To identify which of 11 crystals that contain selenium has a Debye temperature of 256.2 K, within 4.0 K, candidates are calculated singly with MACE-MPA-0 in MACE. The table below gives the known mean atomic mass of each candidate.

| candidate | mean atomic mass (u) |
|---|---|
| Mg3Te2Se (Imm2) | 67.85 |
| Ta4AlTe4Se4 (F-43m) | 121.31 |
| Li2HgSiTeSe3 (P1) | 75.88 |
| Y4TeSeO4 (Cmmm) | 62.62 |
| Ca4Se3O (Pm-3m) | 51.65 |
| Cd4Te3Se (P-43m) | 113.93 |
| Mg3Zn2CdSe6 (P31m) | 65.83 |
| MgAlGaSe4 (R3m) | 62.41 |
| Zn2Cd2Se3S (Pm) | 78.07 |
| CaY2Se4 (spinel) | 76.25 |
| In3AgSb2Se2 (P-4m2) | 106.72 |

As a guide, earlier data on crystals that contain selenium show that the Debye temperature is mostly lower for those whose mean atomic mass is higher. The calculation for CaY2Se4, chosen first, gives a Debye temperature of 147.9 K. The value lies below the target, so Ca4Se3O, whose mean atomic mass is lower at 51.65 u, is calculated next. It gives 357.5 K. A straight line through the last two results puts the target at a mean atomic mass of about 63.54 u. Of the remaining candidates, Y4TeSeO4 comes nearest (62.62 u) and gives 258.3 K. This crystal therefore meets the criterion, and the search stops after three runs.